For YAlO3 (R32), the biaxial strain in the (0001) plane is sought at which the in-plane stress equals -3.36 GPa within a tolerance of 0.70 GPa. The calculations are done with r2SCAN in VASP 6.6.1. Runs are possible at -2, -1, +1 and +2 %, and at no intermediate or other setting.

The initial calculation at +2 % yields 7.05 GPa. The current value is too high. It is known that more stretching needs more tensile stress, so the search continues with +1 %, which yields 3.59 GPa.

The straight line through the two most recent results meets the target at roughly -1.0 %. At -1 %, the nearest setting available, the result is -3.76 GPa. The result agrees with the target of -3.36 GPa within the tolerance, so the search is complete after three runs.

All of the runs discussed above appear in the following table, in chronological order.

```
strain (%)  in-plane stress (GPa)
2                            7.05
1                            3.59
-1                          -3.76
```